Finding the share of Cl replaced by S at which RbVCl3 (P6_3/mmc) reaches a target lattice parameter c

We look for the share of Cl replaced by S that brings the lattice parameter c of RbVCl3 (P6_3/mmc) to 6.046 Å (tolerance 0.009 Å), using PET-OMat-S in UPET. Runs are possible only at 0, 5.56, 8.33 and 16.67 %.

A run at 8.33 % opens the search with 6.129 Å. The value lies above the target, and a single point gives no direction. We therefore try 0 % and get 6.219 Å. A straight line through the last two runs reaches the target near 16.0 %. The nearest available setting is 16.67 %, which gives 6.048 Å. That is within the tolerance. The search ends after three runs.